A search among zinc-doped crystals for a chosen maximum gap near the Fermi level

Among 15 zinc-doped crystals, a crystal with a maximum gap near the Fermi level of 1.586 eV, within 0.200 eV, was sought. Candidates were calculated one after another with r2SCAN in VASP 6.6.1. For each candidate, the change in volume per atom from earlier calculations is collected in the table below.

```
candidate   crystal structure                      defect  change in volume (%)
Al4Sb2AsP                 R3m  Zn-doped, cell of 32 atoms                 -0.48
ScAl2GaO6                  R3  Zn-doped, cell of 40 atoms                  1.57
CdHgS2                  P-4m2  Zn-doped, cell of 32 atoms                 -1.72
Al4InAs2P3               Imm2  Zn-doped, cell of 30 atoms                 -0.14
MgSiN2                   R-3m  Zn-doped, cell of 28 atoms                  0.35
Li4HgP2                  R-3m  Zn-doped, cell of 28 atoms                 -2.04
GaAlAs2                  P3m1  Zn-doped, cell of 36 atoms                 -0.18
Li2ZrTeO6                  R3  Zn-doped, cell of 40 atoms                  1.79
MgSiO3                   C2/c  Zn-doped, cell of 40 atoms                  0.44
MgF2                 P4_2/mnm  Zn-doped, cell of 24 atoms                  1.03
Al4BAs5                   R3m  Zn-doped, cell of 30 atoms                 -0.32
KGaF4                   I-4m2  Zn-doped, cell of 30 atoms                  0.83
ScAlN2                   R-3m  Zn-doped, cell of 32 atoms                  1.21
GaSb              zinc blende  Zn-doped, cell of 32 atoms                 -0.39
Al4C3                    R-3m  Zn-doped, cell of 28 atoms                  0.71
```

The choice was guided by earlier results for zinc-doped crystals, in which a larger change in volume per atom mostly went with a larger maximum gap near the Fermi level. Starting with Zn-doped CdHgS2, the maximum gap near the Fermi level was found to be 0.642 eV. The result was too low. A candidate with a larger change in volume per atom was therefore chosen, Zn-doped GaSb at -0.39 %, and it gave 0.454 eV. Contrary to the rule of thumb, Zn-doped GaSb moved the result away from the target. The change in volume per atom evidently did not decide the outcome on its own, and the search went on. To bring the value up, the search moved to a larger change in volume per atom: Zn-doped MgSiN2, with 0.35 %, gave 4.677 eV. A straight line through the last two results placed the target at a change in volume per atom of about -0.19 %. Of the remaining candidates, Zn-doped GaAlAs2 came nearest, with -0.18 %, and gave 1.164 eV. A linear estimate from the last two results put the target near a change in volume per atom of -0.12 %. The closest remaining candidate was Zn-doped Al4InAs2P3 (-0.14 %), which gave 1.657 eV. This was the crystal that had been sought, and the search ended there.